**Setting biaxial strain in the (001) plane to obtain a target Fermi velocity for TiCu (P4/nmm)**

Runs with LDA in CP2K 2026.2 were made to find the biaxial strain in the (001) plane at which TiCu (P4/nmm) had a Fermi velocity of 3.88 ×10⁵ m/s, within 0.01 ×10⁵ m/s. Calculations could be carried out only at 0, +0.75, +1.5 and +2.25 %.

Starting at 0 %, the calculated value was 4.06 ×10⁵ m/s. A value that was too high came from the first run, which had used the setting at the end of the range. The search therefore continued with +0.75 % on the only side left, and this run gave 3.99 ×10⁵ m/s.

The last two runs, joined by a straight line, pointed to about +1.93 %. At +2.25 %, the closest available setting, the result was 3.88 ×10⁵ m/s. With 3.88 ×10⁵ m/s at +2.25 %, the target was met. In total, three runs were made.